The goal here is to find, among 11 crystals with the half-Heusler structure, one with a band gap of 0.71 eV, within 0.06 eV. Candidates were calculated one after another with WC in SIESTA. The table below gives the mean atomic mass of each candidate, which is known beforehand.

```
candidate	mean atomic mass (u)
LuAuSn	164
MgAuSn	113
HfCoBi	149
VFeSb	76
KLiO	21
TiCoSb	76
TiNF	27
NbFeSb	90
TaFeSb	120
LiZnN	29
HfRuTe	136
```

Earlier data on crystals with the half-Heusler structure point the way here. Those with a higher mean atomic mass mostly show a smaller band gap.

The search begins with MgAuSn, which gives 0.00 eV. The result lies below the target. We therefore moved to a lower mean atomic mass and tried VFeSb (76 u), which gives 0.32 eV. A linear estimate from the last two results points to a mean atomic mass near 31 u. The closest remaining candidate is LiZnN, at 29 u, which yields 0.67 eV. That matches the target of 0.71 eV, and the search ends with this crystal.